Goal: a bulk modulus of 178 GPa, within 5 GPa, among 13 crystals that contain tungsten. Method: PET-OMAD-S in UPET 0.3.1, applied to one candidate after another. The following table lists the volume per atom of the candidates. All values come from earlier calculations.

```
candidate,volume per atom (Å³)
Li2WGeO6 (R-3),9.539
Zr3Ru2WSi3 (Amm2),15.807
Al2W3Mo3 (R32),15.038
TaWMoP3 (P-6),14.567
Ti2Ta4WC7 (Cm),10.553
WSiC2 (P6_3mc),11.505
AlW2N (P6_3/mmc),12.633
WMoSi2Ge2 (P4mm),14.083
Zr2AlWN4 (Cm),10.917
Nb3W (R-3m),16.990
Ti2WN3 (I4/mmm),9.525
CaWO4 (I4_1/amd),14.927
HfWSi (Pnma),16.235
```

For crystals that contain tungsten, volume per atom and bulk modulus tend to move in opposite directions. A larger volume per atom mostly means a lower bulk modulus. This trend steers the search. We calculate Ti2WN3 first. Its bulk modulus is 302 GPa. The last result is too high. So the next candidate has a larger volume per atom: Al2W3Mo3, at 15.038 Å³. It gives 237 GPa. Above the target, so we move to a larger volume per atom. Nb3W (16.990 Å³) yields 178 GPa. The target was 178 GPa. This crystal meets it, so the search stops here.